Question: which strain along [100] under uniaxial stress gives InAlN2 (Cm) a mean nearest-neighbour distance of 1.9536 Å, to within 0.0009 Å? Runs with MACE at the MACE-MPA-0+D3(BJ) level settle it. We can run at -3, -1.5, 0, +1.5 and +3 % and at no other setting.

Starting at −3 %, we obtain 1.9436 Å. So far the result is too low, and stretching a crystal usually moves its atoms apart. The search therefore moves to −1.5 %, with 1.9484 Å. A linear estimate from the last two runs puts the target at about +0.1 %, so we run the closest setting, 0 %, and get 1.9535 Å. That matches 1.9536 Å within tolerance, so the search stops here, after three runs.